# Determination of the biaxial strain in the (001) plane at which Pt2Si (I4/mmm) attains a specified mean nearest-neighbour distance

This entry determines, by calculations with PBE in SIESTA 5.4.2, the biaxial strain in the (001) plane that brings the mean nearest-neighbour distance of Pt2Si (I4/mmm) to 2.5010 Å within 0.0005 Å. The settings open to calculation are restricted to -1, -0.5, 0, +0.5 and +1 %.

At 0 %, the starting point, the result is 2.4989 Å. The last value was too low, and stretching a crystal usually moves its atoms apart. Accordingly, +1 % is tried next and yields 2.5040 Å. Linear estimation from the last two runs suggests +0.41 %. Taking the nearest available setting, +0.5 %, one obtains 2.5011 Å. The result meets the target within the tolerance, and the search stops here, after three runs.

The runs described above are listed below in the order in which they were carried out.

| strain (%) | mean nearest-neighbour distance (Å) |
|---|---|
| 0 | 2.4989 |
| 1 | 2.5040 |
| 0.5 | 2.5011 |